The aim is to find the biaxial strain in the (001) plane at which the volume per atom of GaP (zinc blende) reaches 20.97 Å³, to within 0.04 Å³. This is determined from calculations with PBEsol in SIESTA 5.4.2. Calculations are available only at 0, +1.2, +2.4 and +3.6 %.

The search begins at +3.6 %, which gives 21.22 Å³.

At this stage the result is too high. It is known that stretching a crystal usually gives it more volume, so the search moved to +2.4 %, which gave 20.97 Å³.

As this is within the tolerance around the target, the search ends.